Exercise: screening crystals that contain germanium by shear modulus

Which of 10 crystals that contain germanium has a shear modulus of 24.91 GPa, within 2.00 GPa? The shear modulus is calculated with SevenNet-l3i5 in SevenNet 0.13.0, one candidate at a time. We start from known values. The formation energy of each candidate has been calculated before, and the table shows the results.

```
candidate,formation energy (eV/atom)
ZrHfGe2O6 (P4/mmm),-2.029
Zn3Si2GeP6 (P31m),-0.193
Hf2SiGeO8 (Pmmm),-2.704
Ge7C (P-43m),0.277
GeSn4C3 (P-43m),0.711
TiNiGe (half-Heusler),-0.711
HfVNi4Pd2Ge4 (I4mm),-0.455
ScTaGe4 (F222),-0.380
PtRu3SiGe3 (Pm),-0.399
GeSn (zinc blende),0.007
```

Earlier calculations on crystals that contain germanium show that the shear modulus mostly decreases as the formation energy increases. This rule, which we apply only to crystals that contain germanium, guides the choice.

A calculation for TiNiGe comes first and yields 53.28 GPa.

We are above the target, so we move to Ge7C, with a higher formation energy of 0.277 eV/atom. Its result is 19.65 GPa.

Drawing a straight line through the last two points, we expect the target near a formation energy of 0.122 eV/atom. The closest remaining candidate is GeSn, at 0.007 eV/atom, which yields 15.55 GPa.

The result for GeSn moved away from the target, against the rule of thumb. So the formation energy is not all that counts, and we continue. Since the value is too low, we look for a lower formation energy. ScTaGe4, at -0.380 eV/atom, gives 56.09 GPa.

A straight line through the last two results puts the target at a formation energy of about -0.082 eV/atom. Of the remaining crystals, Zn3Si2GeP6 comes nearest (-0.193 eV/atom), and it gives 25.07 GPa.

Since this crystal meets the target, the search is finished after five runs.